### Reaching a target lattice parameter c in GaInTe2 (P2/m) by adjusting the share of Te replaced by Se

Which share of Te replaced by Se gives GaInTe2 (P2/m) a lattice parameter c of 10.4754 Å, within 0.0300 Å? Calculations with SevenNet-l3i5, carried out in SevenNet 0.13.0, settle this. The accessible settings are limited to 0, 16.7, 50, 83.3 and 100 %.

The search begins at 100 %, which yields 10.0357 Å.

The first run used an extreme setting, and its value was too low. Only settings on one side therefore remain. The next run uses 50 %. It gives 10.4821 Å.

The target of 10.4754 Å is thus met within the tolerance. The search ends after two runs.